Target: change in volume per atom of YSc2GaN4 (Cm) equal to -2.3 % ± 0.3 %, varying the pressure. Method: PET-OMat-S+D3(BJ), run in UPET. Calculations are available only at the following settings: 4, 8, 12 and 16 GPa.

The first run, at 12 GPa, gives -5.9 %.
Result below target, direction unknown. Second run at 16 GPa: -7.5 %.
A straight line through the two most recent runs puts the target at roughly 3.0 GPa. The next run uses 4 GPa, the closest possible setting, and yields -2.2 %.
With this result the target of -2.3 % is reached within the tolerance, and the search stops.

A complete record of the runs, in the order carried out, is given below.

```
pressure (GPa)	change in volume (%)
12	-5.9
16	-7.5
4	-2.2
```